# Finding a crystal with the wanted maximum zone-centre phonon frequency without LO shift among crystals of space group P-4m2 that contain nitrogen

Which of 12 crystals of space group P-4m2 that contain nitrogen has a maximum zone-centre phonon frequency without LO shift of 536 cm⁻¹, within 20 cm⁻¹? We calculate the maximum zone-centre phonon frequency without LO shift one candidate at a time with PBEsol in VASP. The following table gives the volume per atom of the candidates, taken from earlier calculations.

```
candidate  volume per atom (Å³)
Ga3AlN4                   11.14
Y2AlInN4                  14.65
Ga3InN4                   12.31
KTiCuN2                   15.57
In2PN                     20.02
Al2PN                     14.76
GaBN2                      8.36
ScBN2                      9.57
B2PN                       8.61
LiAgGeN2                  11.85
Ga2PN                     15.37
Cu2NF                     11.46
```

Among crystals of space group P-4m2 that contain nitrogen, a larger volume per atom mostly goes with a lower maximum zone-centre phonon frequency without LO shift, according to earlier results. This guides which candidate we try.

1. We begin with ScBN2 and obtain a maximum zone-centre phonon frequency without LO shift of 785 cm⁻¹.
2. This is too high, so we move to a crystal with a larger volume per atom: Y2AlInN4, with 14.65 Å³. It gives 642 cm⁻¹.
3. We need a lower result, so we take Ga2PN, with a larger volume per atom of 15.37 Å³. The calculation gives 492 cm⁻¹.
4. A straight line through the last two results puts the target at a volume per atom of about 15.16 Å³. Of the crystals left, Al2PN comes nearest, with 14.76 Å³. It gives 533 cm⁻¹.

So this crystal is the one we look for, found after four runs.